## Finding a crystal with a wanted linear thermal expansion coefficient at 300 K among crystals of two elements

In this example, the question is which of 12 crystals of two elements has a linear thermal expansion coefficient at 300 K of 38.26 ×10⁻⁶/K, within 0.70 ×10⁻⁶/K. We calculate the linear thermal expansion coefficient at 300 K for one candidate at a time, using PBEsol in Quantum ESPRESSO. Here is the Debye temperature of every candidate, taken from earlier calculations:

| candidate | elastic Debye temperature (K) |
|---|---|
| BP (wurtzite) | 1066 |
| SrH2 (fluorite) | 377 |
| OsAs2 (Pnnm) | 434 |
| TaN (WC type) | 616 |
| LiI (zinc blende) | 123 |
| ZrAl (P4/mmm) | 419 |
| SiC (wurtzite) | 1139 |
| CsBr (rock salt) | 113 |
| ZrRh3 (Cu3Au type) | 450 |
| BaO (rock salt) | 303 |
| LaAl2 (cubic Laves) | 373 |
| AlN (wurtzite) | 919 |

For crystals of two elements, earlier results show a common pattern: when the Debye temperature is higher, the linear thermal expansion coefficient at 300 K is mostly smaller. Let's use that to pick candidates. The first candidate is ZrAl, and its linear thermal expansion coefficient at 300 K comes out as 9.26 ×10⁻⁶/K. That falls short, so the next candidate is CsBr, with a lower Debye temperature of 113 K. Its result is 38.38 ×10⁻⁶/K. That value is close enough to the target of 38.26 ×10⁻⁶/K, and this crystal is the one the search was after. It took two runs.